This section searches 14 crystals that contain palladium for a maximum zone-centre phonon frequency without LO shift of 307.0 cm⁻¹ within 5.0 cm⁻¹, calculating one candidate at a time with EAM in LAMMPS 22 Jul 2025. Values of the volume per atom are available for every candidate from prior calculations. They are given in the table.

| candidate | structure | volume per atom (Å³) |
|---|---|---|
| Fe9Pd2Pt | P4/mmm | 12.426 |
| Au5Pd3 | I4/mmm | 16.113 |
| Cu4AuPd3 | Pmm2 | 13.731 |
| Ni7Pd | Fm-3m | 11.476 |
| Fe2Ag3Pd3 | P4mm | 14.949 |
| Fe3Co2Ni6Pd | Pm | 11.500 |
| Co2Ni4Pd | R-3m | 11.668 |
| Fe2Pd3 | R-3m | 13.702 |
| Ni2Pd | P-6m2 | 12.536 |
| Fe2Co2Pd | R3m | 12.265 |
| Pd2Pt | I4/mmm | 14.683 |
| Fe2Co2Pd3 | I4mm | 12.926 |
| Fe2CoNi3Pd2 | C2/m | 12.328 |
| Fe2PdPt | Pmmm | 13.004 |

For crystals that contain palladium, previous calculations indicate that the maximum zone-centre phonon frequency without LO shift is mostly lower where the volume per atom is larger. The candidates are selected on this basis.

The first calculation, for Fe2PdPt, yields a maximum zone-centre phonon frequency without LO shift of 243.9 cm⁻¹. The value lies below the target. Choosing a smaller volume per atom, the next candidate is Ni7Pd at 11.476 Å³, giving 314.0 cm⁻¹. A linear estimate from the last two results puts the target near a volume per atom of 11.629 Å³. The closest remaining candidate is Co2Ni4Pd, with 11.668 Å³, which yields 308.1 cm⁻¹. Since this crystal matches the target of 307.0 cm⁻¹, the search concludes with it.